Which biaxial strain in the (0001) plane gives ScAuGe (P6_3mc) the volume per atom we want

So for ScAuGe (P6_3mc), we're looking for the biaxial strain in the (0001) plane where the volume per atom comes out at 17.75 Å³, within 0.04 Å³. The runs are r2SCAN, done in the unnamed code. Runs are possible at -4.5, -3, -1.5 and 0 %. That's the full list.

First run: −3 %. Result: 18.01 Å³.

So far the value is too high. We know that stretching a crystal usually gives it more volume. So the next setting is −4.5 %. It gives 17.77 Å³. That is inside the tolerance. We end the search after two runs.